Which of the crystals that contain cadmium meets a target shear modulus

Among 12 crystals that contain cadmium, one with a shear modulus of 30.00 GPa, within 0.70 GPa, is sought. Each candidate gets a separate Stillinger-Weber calculation in LAMMPS. The volume per atom of every candidate is known from earlier calculations:

```
candidate     structure  volume per atom (Å³)
Zn4Cd2Te3S3          Cm                25.529
Cd2Hg2TeS3         P3m1                26.949
ZnCd3Te3S           R3m                30.030
ZnCdTe2           I-42d                31.064
Cd4HgTe4Se         Imm2                32.658
Zn3Cd5SeS7         P3m1                23.132
ZnCd4Se3S2         Imm2                25.473
Zn2Cd4TeS5           C2                24.513
Zn3CdHg4Te8          Cm                31.597
Zn3Cd2TeS4          R3m                23.326
Zn3Cd2Te3Se2         Cm                28.035
Cd3TeSeS             Cm                28.607
```

Within crystals that contain cadmium, earlier results indicate that the shear modulus is mostly lower where the volume per atom is larger. This guides which candidate comes next. The search starts with Zn3Cd2TeS4, which gives 34.69 GPa. Above the target. Next is ZnCd4Se3S2, whose volume per atom is larger at 25.473 Å³, giving 34.82 GPa. Against the rule of thumb, ZnCd4Se3S2 lands further from the target. The volume per atom alone does not decide the outcome, and the search continues. Since the result lies above the target, Zn3Cd2Te3Se2 comes next, with a larger volume per atom of 28.035 Å³. Its value is 25.58 GPa. By a linear estimate from the last two results, the target lies near a volume per atom of 26.809 Å³. The closest candidate left is Cd2Hg2TeS3 (26.949 Å³), which yields 25.38 GPa. The result for Cd2Hg2TeS3 moved away from the target, against the rule of thumb, so the volume per atom is not all that counts. The search goes on. Since the result lies below the target, Zn4Cd2Te3S3 comes next, with a smaller volume per atom of 25.529 Å³. Its value is 30.27 GPa. This is the crystal the search was looking for.